Which of 10 crystals of space group I-4 reaches a minimum direct gap of 3.054 eV, within 0.100 eV? Candidates are calculated one after another with r2SCAN in VASP. For each candidate, the volume per atom is available from earlier calculations. The values are as follows.

```
candidate   volume per atom (Å³)
Zn2AlPN4                    10.4
Ga2CuAuSe4                  23.2
GeCS4                       19.8
SrCaGaSbO6                  11.9
Si2Ge4SnPb                  25.2
Cd5Te4Se                    33.9
SiSnPb2As4                  27.7
Al2HgTe4                    33.0
Mg2GeSnP4                   23.4
AlIn2AsN4                   14.1
```

Earlier results for crystals of space group I-4 mostly pair a larger volume per atom with a smaller minimum direct gap. The next candidate is chosen on that basis. Starting with Ga2CuAuSe4, the calculated minimum direct gap is 0.150 eV. Zn2AlPN4 follows, chosen for its smaller volume per atom of 10.4 Å³. Result: 4.031 eV. From a straight line through the last two points, the target lies at a volume per atom of roughly 13.6 Å³. AlIn2AsN4, with 14.1 Å³, comes closest and gives 0.807 eV. A straight-line estimate gives a volume per atom of about 11.5 Å³. Of the remaining candidates, SrCaGaSbO6 at 11.9 Å³ is nearest. Result: 2.561 eV. Search closed without a match after four runs. The results so far and the search rule indicate that the wanted crystal should have a volume per atom between 10.4 Å³ and 11.9 Å³. None of the untried candidates falls in that interval. Closest result: SrCaGaSbO6, at 2.561 eV.